Choosing the pressure for a desired lattice parameter a in ZrHf2N2 (R3m)

This section determines the pressure for which ZrHf2N2 (R3m) attains a lattice parameter a of 3.195 Å, to within 0.002 Å, using PBEsol calculations in ABINIT 10.8.3. It should be kept in mind that the runs are restricted to the settings 0, 2.5, 5 and 10 GPa.

The initial run is made at 0 GPa and gives 3.206 Å.

So far the value is too high. Since pressure usually shortens the lattice parameters, the next setting should lie on the side that corrects this, and 2.5 GPa was chosen. It gave 3.194 Å.

This is close enough to the target to end the search, which took two runs in total.

Between the runs, an interpolation places the exact value of 3.195 Å at about 2.29 GPa.